The question considered is which of 13 films that contain arsenic reaches an electron affinity of 4.76 eV, with a tolerance of 0.04 eV. The electron affinity is computed candidate by candidate, with PBEsol in Quantum ESPRESSO.

The table below lists, for each candidate, the band gap obtained in earlier calculations.

| candidate | crystal structure | film | band gap (eV) |
|---|---|---|---|
| LiAsSe2(110) | C2/m | 16.2 Å | 0.3 |
| Ge15As2N18(0001) | – | 8 Å, As at the surface | 0.9 |
| Ga2AsP(100) | Pmn2_1 | 5.9 Å | 0.2 |
| Ga3In2As4P(100) | I-4m2 | 4.1 Å | 1.2 |
| AlIn4AsP4(11-20) | R3m | 8.3 Å | 1.3 |
| NaAsF6(001) | – | 8 Å, F at the surface | 5.2 |
| Al2In2As3P(010) | Cm | 4.1 Å | 1.7 |
| AlGaAsN(11-20) | P3m1 | 7.0 Å | 0.9 |
| Al2Ga3Sb4As(100) | Imm2 | 4.3 Å | 0.8 |
| AlGa2As3(11-20) | – | 8 Å, As at the surface | 1.0 |
| AlGa2AsP2(010) | Imm2 | 7.8 Å | 1.0 |
| CdSiAs2(11-20) | R3m | 8.2 Å | 0.3 |
| Ga3AsPN(010) | Cm | 7.3 Å | 1.5 |

In earlier results for films that contain arsenic, the electron affinity was mostly smaller when the band gap was larger. This tendency is used to select among the candidates.

1. The first calculation, for Ga3In2As4P(100), yields 3.88 eV.
2. This result is too low. A crystal with a smaller band gap is therefore next. This is Ga2AsP(100), with a band gap of 0.2 eV. It gives 4.96 eV.
3. To bring the result down, a crystal with a larger band gap is chosen, namely Al2Ga3Sb4As(100) at 0.8 eV, and it yields 4.15 eV.
4. Since the result is below target, LiAsSe2(110) is chosen for its smaller band gap of 0.3 eV. It gives 4.78 eV.

The search therefore ends with this crystal, having required four runs in total.